Calculations with r2SCAN in the unnamed code were run on one candidate at a time to find which of 13 crystals of three elements had an electronic permittivity of 2.35, within 0.20. The geometries had been relaxed with a different method, PBEsol, prior to these calculations. Earlier calculations had already given minimum direct gap for every candidate. These values are listed below.

| candidate | minimum direct gap (eV) |
|---|---|
| Ga6AsP5 (P3m1) | 1.70 |
| Zr3TiO8 (I-42m) | 3.99 |
| MgSiN2 (I-42d) | 4.26 |
| Hf3Si3N8 (P-6) | 2.81 |
| AlCuO2 (R-3m) | 2.87 |
| MgZnTe2 (P-4m2) | 2.16 |
| BC2N (P222_1) | 2.47 |
| MgZnS2 (P-4m2) | 3.27 |
| Zn2SeS (P-4m2) | 2.23 |
| Sc3InN4 (C2/m) | 1.79 |
| MgSiN2 (Pna2_1) | 5.14 |
| CsAs4F13 (I-4) | 6.03 |
| InBiS3 (R3c) | 1.73 |

In earlier results for crystals of three elements, a lower electronic permittivity was mostly found where the minimum direct gap was larger. This trend guided the search.

Starting with BC2N, the result was 5.49. Since the last result exceeded the target, MgSiN2 (I-42d) was tried next, as its minimum direct gap of 4.26 eV was larger. It gave 4.17. Being too high, the value called for a crystal with a larger minimum direct gap. MgSiN2 (Pna2_1), at 5.14 eV, was chosen and gave 4.09. To bring the value down toward the target, CsAs4F13 was taken next for its larger minimum direct gap of 6.03 eV. The result was 2.28. This crystal met the tolerance, and the search ended with it. In total, four runs were made.